Task: which of 13 films with (10-10) faces has an ionisation energy of 6.285 eV, within 0.090 eV? We calculate the ionisation energy with LDA in GPAW, one candidate at a time. Structure relaxation was a separate step. It used another method, r2SCAN. We already know the band gap of every candidate from earlier calculations:

| candidate | crystal structure | film | band gap (eV) |
|---|---|---|---|
| SiC(10-10) | wurtzite | 13.3 Å, H-capped | 2.48 |
| KSnAs(10-10) | P6_3mc | 3.6 Å | 0.67 |
| SiO2(10-10) | R32 | 4.6 Å | 4.01 |
| ZrHfC2(10-10) | R-3m | 3.8 Å | 0.28 |
| ScAl2GaO6(10-10) | P-3m1 | 10.9 Å | 2.41 |
| ZnS(10-10) | wurtzite | 6.6 Å | 2.29 |
| Ge(10-10) | P6_3/mmc | 13.9 Å, H-capped | 0.52 |
| Al2GaB3N6(10-10) | P31m | 12.8 Å | 2.58 |
| Al5GaN6(10-10) | P31m | 14.1 Å | 3.01 |
| AlP(10-10) | wurtzite | 10.0 Å | 1.79 |
| ZnSe(10-10) | P6_3mc | 10.3 Å | 1.35 |
| GeSn(10-10) | wurtzite | 11.2 Å, H-capped | 0.28 |
| BP(10-10) | wurtzite | 16.5 Å | 0.40 |

Among films with (10-10) faces, the ionisation energy is mostly higher where the band gap is larger. This is known from earlier results. We choose candidates with it in mind.

We start with BP(10-10). Its ionisation energy comes out as 5.104 eV. This falls short. We try ZnS(10-10), with a larger band gap of 2.29 eV. It gives 6.267 eV. This value is close enough to 6.285 eV. We have found our crystal.